Calculations with PBE in the unnamed plane-wave code were used to find the biaxial strain in its plane that brings the work function of ReMoS4 (single layer) to 4.503 eV within 0.001 eV. Calculations are available only at -1.6, -0.8, 0, +0.8 and +1.6 %.

A first run was made at −1.6 %. It gives 4.506 eV. A value that is too high at the very end of the range leaves only the settings on one side to be tried, and the search accordingly moved to 0 %, where the result was 4.492 eV.

Since the results at −1.6 % and 0 % bracket the target, −0.8 % was chosen next. It gives 4.503 eV. This is within the tolerance, and the search ends after three runs.

The complete set of runs, in the order performed, is given in the following table.

| strain (%) | work function (eV) |
|---|---|
| −1.6 | 4.506 |
| 0 | 4.492 |
| −0.8 | 4.503 |